The question is at which biaxial strain in the (0001) plane the maximum atomic spin moment of FePd (R-3m) reaches 2.718 μB, within 0.004 μB. I answered it with LDA calculations in VASP. Before these calculations, the geometries had already been relaxed with PBEsol. For this I'm restricted to runs at -3, -2, -1 and 0 %.

First I tried 0 %. That gives 2.779 μB.
With the first run placed at one end of the range of settings and its result too high, all remaining candidates lie on a single side. Among them, −1 % comes next, and it gives 2.749 μB.
A straight line through the last two runs reaches the target at about −2.0 %. The nearest setting I can use is −2 %, which gives 2.720 μB.
That meets the target within the tolerance, after three runs.